**The volume per atom of crystals that contain strontium: a search for a target value**

Which crystal should we pick? The candidates are 11 crystals that contain strontium. The goal is a volume per atom of 22.46 Å³, within 0.40 Å³. We compute the volume per atom of each candidate separately, with r2SCAN in VASP.

The mean atomic mass needs no new calculation. Here are the known values for all candidates.

| candidate | structure | mean atomic mass (u) |
|---|---|---|
| SrZnAsF | P4/nmm | 61.7 |
| Sr2TiO4 | I4/mmm | 41.0 |
| SrCaTiSnO6 | Pmmm | 39.0 |
| Sr2ZrHfO6 | Fm-3m | 54.1 |
| SrAgHS | P4/nmm | 57.1 |
| SrTi2PbO6 | I-42m | 48.7 |
| Ba3SrSn2O8 | Cm | 61.8 |
| Sr2ZrHfP4 | Cmmm | 71.1 |
| Sr4La | R-3m | 97.9 |
| SrPd2AsP | I4mm | 81.3 |
| SrPbO3 | Imma | 68.6 |

In earlier results for crystals that contain strontium, mean atomic mass and volume per atom mostly rise together. So we pick candidates by their mean atomic mass.

We start with SrAgHS. The result is 18.62 Å³. With the result below the target, the search moved to Ba3SrSn2O8, whose mean atomic mass is higher at 61.8 u, and obtained 16.10 Å³. This is a setback. Ba3SrSn2O8 took us away from the target, against the rule of thumb. The mean atomic mass alone does not decide the result. We go on. Since the value is too low, a crystal with a higher mean atomic mass is chosen next. This is Sr2ZrHfP4, with 71.1 u, and it gives 22.35 Å³. We have found the crystal we were looking for. The search is over.